**Setting the biaxial strain in the (100) plane to match a wanted minimum direct gap for Pb6Te2SeS3 (C2/m)**

At what biaxial strain in the (100) plane does Pb6Te2SeS3 (C2/m) reach a minimum direct gap of 0.529 eV, to within 0.004 eV? To find out, we run PBE calculations in the unnamed plane-wave code at several settings. Only the following settings are available for runs: -1, -0.5, 0, +0.5 and +1 %.

Running at 0 % first, we obtain 0.583 eV.

Too high so far. A second run at -0.5 % will show which direction to take, and it gives 0.559 eV.

A straight line through the last two runs reaches the target at about -1.13 %. The nearest available setting is -1 %, which gives 0.530 eV.

Since the value is within the tolerance, the workflow stops at this point.

Every run so far appears in the table below, in the order in which it was made.

| strain (%) | minimum direct gap (eV) |
|---|---|
| 0 | 0.583 |
| -0.5 | 0.559 |
| -1 | 0.530 |